Finding the pressure that gives HfW2N3 (P2/m) the wanted volume per atom

Here we search for the pressure that gives HfW2N3 (P2/m) a volume per atom of 10.368 Å³, within 0.020 Å³. Each run is a calculation with PBEsol in SIESTA. One practical point before we go on: calculations can be done only at 0, 2.5, 5 and 10 GPa.

The calculation at 0 GPa comes first and gives 10.527 Å³.

Our result is too high, so we need to move the setting. We know that pressure lowers the volume per atom. That points us to 2.5 GPa, which gives 10.450 Å³.

Following a straight line through the last two runs, the target should be at about 5.2 GPa. So we try 5 GPa, the nearest available setting, and get 10.375 Å³.

That is close enough to the target of 10.368 Å³, so the search stops here after three runs.